For Ti2Mo2CN (I-4m2), we search for the biaxial strain in the (100) plane that gives a volume per atom of 12.980 Å³ within 0.030 Å³, using PBE in the unnamed plane-wave code. A run is possible at -1.2, 0, +1.2 and +2.4 %, and at no setting in between or beyond.

The search begins at 0 %, which gives 12.759 Å³.

Because the value is too low and stretching a crystal usually gives it more volume, the search chooses +2.4 % next. That run returns 13.213 Å³.

A straight line through the last two runs reaches the target at about +1.2 %. The nearest available setting is +1.2 %, which gives 12.979 Å³.

The target, 12.980 Å³, is reached within the tolerance, and the search stops.